**Search over shear strain between [110] and [001] for a wanted mean nearest-neighbour distance of Cu3Au (Cu3Au type)**

The question addressed is which shear strain between [110] and [001] gives Cu3Au (Cu3Au type) a mean nearest-neighbour distance of 2.6205 Å to within 0.0010 Å. The answer comes from a series of PBEsol calculations in VASP. Calculations are limited to a fixed set of settings, namely 0, +0.75, +1.5 and +2.25 %.

Starting at 0 %, the workflow obtains 2.6267 Å. With the starting setting at the edge of what is available and its result above the target, the search can only proceed in one direction. It moves to +0.75 %, where the calculation returns 2.6198 Å. The value is close enough to the target, and the workflow ends the search at this point. An interpolation between the calculated points places the exact value of 2.6205 Å at about +0.674 %.